We search 15 films with (11-20) faces for a surface energy of 2.27 J/m², within 0.07 J/m², running SevenNet-0+D3(BJ) in SevenNet for one candidate at a time.

The candidates and their mean nearest-neighbour distance, as found in earlier calculations, are these:

```json
[
  {"candidate": "Zn5Te2Se2S(11-20)", "crystal structure": "R3m", "film": "4.1 Å", "mean nearest-neighbour distance (Å)": 2.4218},
  {"candidate": "ScAlInN3(11-20)", "crystal structure": "P3m1", "film": "4.7 Å", "mean nearest-neighbour distance (Å)": 2.0378},
  {"candidate": "NaRhO2(11-20)", "crystal structure": "R-3m", "film": "7.8 Å", "mean nearest-neighbour distance (Å)": 2.1052},
  {"candidate": "La3YO6(11-20)", "crystal structure": "P3m1", "film": "7.7 Å", "mean nearest-neighbour distance (Å)": 2.2689},
  {"candidate": "LiTaO3(11-20)", "crystal structure": "R3c", "film": "5.1 Å", "mean nearest-neighbour distance (Å)": 1.8806},
  {"candidate": "SiC(11-20)", "crystal structure": "R3m", "film": "4.6 Å", "mean nearest-neighbour distance (Å)": 1.7011},
  {"candidate": "LiBiO3(11-20)", "crystal structure": "R-3c", "film": "5.5 Å", "mean nearest-neighbour distance (Å)": 1.9898},
  {"candidate": "AlGaO3(11-20)", "crystal structure": "R3c", "film": "4.9 Å", "mean nearest-neighbour distance (Å)": 1.8401},
  {"candidate": "Mg2ZnCdS4(11-20)", "crystal structure": "P3m1", "film": "10.1 Å", "mean nearest-neighbour distance (Å)": 2.3840},
  {"candidate": "BaCaS2(11-20)", "crystal structure": "R-3m", "film": "4.2 Å", "mean nearest-neighbour distance (Å)": 2.7296},
  {"candidate": "ZnSiN2(11-20)", "crystal structure": "R-3m", "film": "4.2 Å", "mean nearest-neighbour distance (Å)": 1.8912},
  {"candidate": "Ga5As3P2(11-20)", "crystal structure": "R3m", "film": "7.9 Å", "mean nearest-neighbour distance (Å)": 2.3809},
  {"candidate": "AlGa2Sb3(11-20)", "crystal structure": "P3m1", "film": "8.6 Å", "mean nearest-neighbour distance (Å)": 2.6359},
  {"candidate": "CaIn2P2(11-20)", "crystal structure": "P6_3/mmc", "film": "8.0 Å", "mean nearest-neighbour distance (Å)": 2.6059},
  {"candidate": "La2SeO2(11-20)", "crystal structure": "P-3m1", "film": "6.1 Å", "mean nearest-neighbour distance (Å)": 2.4540}
]
```

Among films with (11-20) faces, a larger mean nearest-neighbour distance has mostly gone with a lower surface energy in earlier results, and this guides which candidate we try.

1. The calculation for Zn5Te2Se2S(11-20), our first candidate, gives a surface energy of 0.40 J/m².
2. The result is below the target, which points to a crystal with a smaller mean nearest-neighbour distance. For SiC(11-20), with a mean nearest-neighbour distance of 1.7011 Å, the value obtained is 2.31 J/m².

This is the crystal we were looking for, so the search ends here.